We look for the pressure at which TiReSeS3 (P3m1) has a lattice parameter a of 3.267 Å, within 0.004 Å, and run PBE+D3(BJ) calculations in VASP to find it. The workflow accepts only 0, 1.5, 3 and 6 GPa as settings, so the answer has to come from this list.

We start at 0 GPa and get 3.296 Å. The current value is too high. Physics tells us that pressure usually shortens the lattice parameters. On that basis we pick 1.5 GPa next and get 3.275 Å. The last step goes the right way but not far enough, so we continue to 3 GPa. It gives 3.255 Å. The search ends without a match. The neighbouring settings 1.5 GPa and 3 GPa bracket 3.267 Å, yet both results miss the tolerance. 1.5 GPa comes closest at 3.275 Å, and linear interpolation between the two puts the target at about 2.1 GPa.